Which pressure brings the density of NaSn2As2 (R-3m) to 5.45 g/cm³, within 0.02 g/cm³? Calculations with PBE, carried out in CP2K, settle this. The settings open to calculation are 0, 1, 2 and 3 GPa.

The search starts at 0 GPa, where the value is 5.03 g/cm³. At this stage the value is too low. Because pressure raises the density, the search moves to 2 GPa. The result is 5.32 g/cm³. A linear estimate from the last two runs puts the target near 2.9 GPa. We run at 3 GPa, the closest available setting, and obtain 5.44 g/cm³. The result falls within the tolerance around the target. The search is complete after three runs.